We search 13 crystals of space group P6_3mc that contain carbon for a density of 8.3 g/cm³. The tolerance is 0.2 g/cm³. Candidates are calculated one after the other with LDA in SIESTA.

For each candidate, the known mean atomic mass is given below.

```
candidate	mean atomic mass (u)
TaAlMoC	79
ZrSiC2	36
RuMoCN	56
ZrC	52
ZrTaAlC	78
TiSi2C3	23
NbSiC2	36
TiTaAlC	67
CuTeCN	54
SnC	65
CuCSN	30
SiC	20
TiSiC2	25
```

For crystals of space group P6_3mc that contain carbon, mean atomic mass and density mostly rise together in earlier results. A higher mean atomic mass therefore suggests a higher density.

1. We start with TiSiC2. It gives 3.6 g/cm³.
2. Below the target, the search moves to a higher mean atomic mass and takes SnC (65 u). This gives 6.8 g/cm³.
3. Since this is too low, a crystal with a higher mean atomic mass is taken next: ZrTaAlC, with a mean atomic mass of 78 u, which gives 8.6 g/cm³.
4. Since the value is too high, we try TiTaAlC. Its mean atomic mass of 67 u is lower. The result is 8.2 g/cm³.

The tolerance is met. The search is complete after four runs.